# Substitution energy of tin-doped crystals and selection of a candidate

This search concerns 13 tin-doped crystals, of which one with a substitution energy within 0.070 eV of 0.345 eV is to be found. Each candidate is evaluated separately in UPET 0.3.1 with PET-OMAD-S.

The following values of change in volume per atom were taken from earlier calculations on the candidates.

\begin{tabular}{lrrr}
\hline
candidate & crystal structure & defect & change in volume (\%) \\
\hline
AlGaIn2SbAs3 & Pmm2 & Sn-doped, cell of 32 atoms & 0.194 \\
GaInN2 & P-4m2 & Sn-doped, −0.5\% biaxial strain in the (001) plane, cell of 32 atoms & -0.132 \\
Al8Cu2PtIr & C222 & Sn-doped, cell of 36 atoms & 1.242 \\
In3Sb2P & P3m1 & Sn-doped, cell of 24 atoms & 0.308 \\
Si7Ge & Pmm2 & Sn-doped, cell of 32 atoms & 1.445 \\
Al3Cu & C2/m & Sn-doped, cell of 36 atoms & 2.913 \\
InAs & zinc blende & Sn-doped, cell of 32 atoms & 0.277 \\
Ga2InP3 & Cm & Sn-doped, −3.6\% biaxial strain in the (11-20) plane, cell of 24 atoms & 1.918 \\
Al & fcc & Sn-doped, cell of 27 atoms & 2.368 \\
La2Sb & I4/mmm & Sn-doped, cell of 30 atoms & 0.295 \\
SrPd2As2 & I4/mmm & Sn-doped, cell of 25 atoms & 1.910 \\
Ti2AlN & P6\_3/mmc & Sn-doped, cell of 32 atoms & 1.924 \\
RuAs2 & Pnnm & Sn-doped, cell of 24 atoms & 1.725 \\
\hline
\end{tabular}

In earlier results for tin-doped crystals, the change in volume per atom and the substitution energy mostly rise together: a larger change in volume per atom goes with a higher substitution energy. This trend is used in selecting the next candidate.

The search begins with Sn-doped Ti2AlN, giving 3.962 eV. To bring the value down, the search moved to a smaller change in volume per atom: Sn-doped GaInN2, with -0.132 %, gave -0.034 eV. Joining the last two results by a straight line, the target corresponds to a change in volume per atom of approximately 0.063 %. The calculation for Sn-doped AlGaIn2SbAs3, the nearest remaining candidate at 0.194 %, gave 0.365 eV. The target of 0.345 eV is thereby met within the tolerance, and this crystal is identified as the one sought.